The strain normal to the plane of AlGa3Cu4O8 (P-3m1) depends on the biaxial strain in the (0001) plane. Which biaxial strain in the (0001) plane gives -0.996 %, within 0.100 %? PET-OMAD-S calculations in UPET are used to find out. Runs are available only at -2.4, -1.2, +1.2 and +2.4 %.

Run 1 at -2.4 % gives 0.963 %.
The value so far is too high. Since a crystal that is stretched in a plane usually gets thinner across it, the next setting is +1.2 %. It gives -0.476 %.
The last two runs, joined by a straight line, point to about +2.5 %. The closest available setting is +2.4 %, which gives -0.955 %.
The run at +2.4 % gives -0.955 %, which meets the target. Total: three runs.